Among 14 crystals that contain oxygen, one with a density of 7.51 g/cm³, within 0.20 g/cm³, was sought. Candidates were calculated one after another with PBEsol in SIESTA.

The table below gives the known mean atomic mass of every candidate.

| candidate | structure | mean atomic mass (u) |
|---|---|---|
| TaPb2BiO6 | P4/mmm | 90.0 |
| ZrHf4O10 | C2/m | 64.3 |
| Mg2WMoH4O10 | P1 | 27.4 |
| ZnCdSn4O6 | Cm | 62.4 |
| LuAl2GaO6 | R3 | 39.5 |
| ZnIn2SiO6 | P4/mmm | 41.9 |
| LaNbO4 | P-4m2 | 49.3 |
| YBiO4 | C2/c | 60.3 |
| Al2CO | P-6m2 | 20.5 |
| CsO2 | I4/mmm | 55.0 |
| Mo2S3O3 | C2/m | 42.0 |
| Cr2CuO3 | C2/m | 35.9 |
| Hf2TiVO8 | Pmm2 | 48.6 |
| Fe2PO5 | I4_1/amd | 27.8 |

Among crystals that contain oxygen, a higher mean atomic mass had mostly gone with a higher density in earlier results. The search used this as a guide, within crystals that contain oxygen only.

For Cr2CuO3, the first candidate, the result was 5.98 g/cm³.

Since the value fell short of the target, LaNbO4 was chosen for its higher mean atomic mass of 49.3 u. Its result was 6.61 g/cm³.

A straight line through the two latest results set the target near a mean atomic mass of 68.4 u, so ZrHf4O10, at 64.3 u, was calculated next. It gave 9.99 g/cm³.

The last two results, joined by a straight line, pointed to a mean atomic mass of about 53.3 u. Among the remaining crystals, CsO2 was closest at 55.0 u, giving 4.19 g/cm³.

Linear estimate of the mean atomic mass at the target: about 60.3 u. Nearest remaining candidate: YBiO4 (60.3 u). Result: 7.58 g/cm³.

With this result inside the tolerance, the crystal was identified and no further candidates were examined. The search used five runs.